## Picking a crystal by its minimum direct gap from crystals that contain germanium

One of 11 crystals that contain germanium is wanted whose minimum direct gap is 1.428 eV within 0.100 eV. The minimum direct gap comes from GLLB-SC runs in GPAW, one crystal per run. Before the property calculations, each structure was relaxed with r2SCAN.

The candidates and their known mean atomic mass:

| candidate | mean atomic mass (u) |
|---|---|
| SiGe2 (C2/m) | 57.78 |
| ZrHfTiGeO8 (I-4) | 43.18 |
| Zr3Ge3N8 (R-3m) | 43.12 |
| TiGeSn2Se4S4 (C2) | 66.84 |
| SiGe (zinc blende) | 50.36 |
| Ge3N4 (P31c) | 39.13 |
| SiGe2Sn (I-42d) | 73.01 |
| ZnGeN2 (R-3m) | 41.51 |
| GeSnO4 (I-4m2) | 42.56 |
| Zr3Ge3N8 (R3) | 43.12 |
| ZrTi2GeO8 (Cm) | 32.30 |

The mean atomic mass serves as a guide here, since earlier results for crystals that contain germanium show that a higher mean atomic mass mostly comes with a smaller minimum direct gap.

The first candidate is Ge3N4, with a minimum direct gap of 3.797 eV. Since that is too high, SiGe2, with a higher mean atomic mass of 57.78 u, is next. Result: 1.428 eV. The target is met by SiGe2, at 1.428 eV, found after two runs.